For Ag2I3 (R-3c), the volume per atom depends on pressure. Which value gives 29.83 Å³, within 0.20 Å³? r2SCAN calculations in VASP decide. Each run must use one of the listed settings. These are 0, 1.5, 3 and 4.5 GPa.

The first run, at 0 GPa, gives 32.24 Å³. We know that pressure lowers the volume per atom. The current value is too high. This points to 3 GPa as the next setting. The result is 29.85 Å³. It meets the tolerance. In total the search took two runs.